The search covers 10 crystals of space group C2/m that contain sulfur, with the aim of finding a volume per atom of 20.29 Å³ (tolerance 0.30 Å³). Candidates were calculated one after another with SevenNet-0+D3(BJ) in SevenNet.

For all candidates, the mean atomic mass is already known and is given in the following table.

\begin{tabular}{lr}
\hline
candidate & mean atomic mass (u) \\
\hline
PtSnSe2S2 & 89 \\
Sn3Se2S4 & 71 \\
Sn3Se4S2 & 82 \\
Zr2PtSnS8 & 63 \\
NbS2Cl2 & 46 \\
WMoS4 & 68 \\
Sb4Te3S3 & 97 \\
Bi4Se3S3 & 117 \\
ZrSn2S6 & 58 \\
Sc2S3 & 37 \\
\hline
\end{tabular}

Among crystals of space group C2/m that contain sulfur, a higher mean atomic mass has mostly gone with a larger volume per atom in earlier results, and the selection was made accordingly. The first candidate is Sb4Te3S3, with a volume per atom of 28.24 Å³. The value lies above the target. Sc2S3, whose mean atomic mass is lower at 37 u, was calculated next and gives 20.39 Å³. With this result within the tolerance, the search is complete. It required two runs.